Which of 10 crystals of space group C2/m has a formation energy of -1.036 eV/atom, give or take 0.090 eV/atom? To answer this, we calculate the formation energy of one candidate after another, using MACE-MPA-0 in MACE 0.3.16.

Earlier calculations already give the mean nearest-neighbour distance for each candidate, as listed in the following table.

\begin{tabular}{lr}
\hline
candidate & mean nearest-neighbour distance (Å) \\
\hline
YSc2In2N5 & 2.2863 \\
Na2CO3 & 1.6999 \\
Sr4CuAgO8 & 2.1239 \\
Mg6ZnCdO8 & 2.1324 \\
Zr2Ti3N5 & 2.1342 \\
In3Cu5O4 & 2.0015 \\
NiCu & 2.4845 \\
Al4Ag3 & 2.7144 \\
GdGa3O6 & 1.9164 \\
Li2CO3 & 1.5600 \\
\hline
\end{tabular}

Since earlier results for crystals of space group C2/m show that those with a larger mean nearest-neighbour distance mostly have a higher formation energy, we let the mean nearest-neighbour distance guide our choice. We begin the search with Al4Ag3, obtaining a formation energy of -0.052 eV/atom. Because the value is above the target, we look for a smaller mean nearest-neighbour distance and take NiCu (2.4845 Å). Its result is 0.028 eV/atom. Against our expectation, the result for NiCu moved away from the target, a reminder that the mean nearest-neighbour distance is only a rough guide. The search continues. Since we are above the target, the next candidate should have a smaller mean nearest-neighbour distance. We choose Mg6ZnCdO8, whose mean nearest-neighbour distance is 2.1324 Å, and get -2.418 eV/atom. A straight line through the last two results puts the target at a mean nearest-neighbour distance of about 2.3313 Å. Of the candidates left, YSc2In2N5 is closest, at 2.2863 Å. It gives -1.002 eV/atom. This matches the target of -1.036 eV/atom, so the search stops after four runs.